The aim is to identify, among 16 crystals that contain selenium, a crystal with a volume per atom within 0.5 Å³ of 33.7 Å³. The volume per atom is obtained with r2SCAN in VASP 6.6.1 for a single candidate at a time. The following table gives the mean atomic mass of every candidate, which is available beforehand:

```
candidate    structure  mean atomic mass (u)
ZnCd3SeS3           Pm                 72.22
Mg5TeSeS3           Cm                 42.43
Cd6Se5S           P3m1                 91.78
Y2Se3             R-3c                 82.95
GaSe            I4/mcm                 74.35
TaNbSe5           Pmm2                 95.53
ZnPb2TeSe2       P-3m1                127.55
Hg7Te5Se2           Cm                157.15
In3BiTe4Se2       Imm2                122.18
WSe3            P4/ncc                105.19
Ge4SeS3           Pmmm                 58.21
Zn2SeS            R-3m                 60.45
Zr3HfSe8          Amm2                 90.33
ZnCd5Se4S2          R3                 83.95
HgPb5Se2S4       P-6m2                126.90
CdPb3Te2Se2       R-3m                143.39
```

Among crystals that contain selenium, a higher mean atomic mass has generally gone together with a larger volume per atom in earlier results, and the search makes use of this.

1. The search begins with ZnCd3SeS3. Its volume per atom is calculated to be 24.7 Å³.
2. The value lies below the target. The search therefore turns to ZnPb2TeSe2, whose mean atomic mass of 127.55 u is higher, and obtains 27.2 Å³.
3. Since the value is too low, Hg7Te5Se2 is calculated next, its mean atomic mass (157.15 u) being higher. The result is 33.8 Å³.

This value agrees with the target of 33.7 Å³ within the tolerance, so this crystal is the one sought.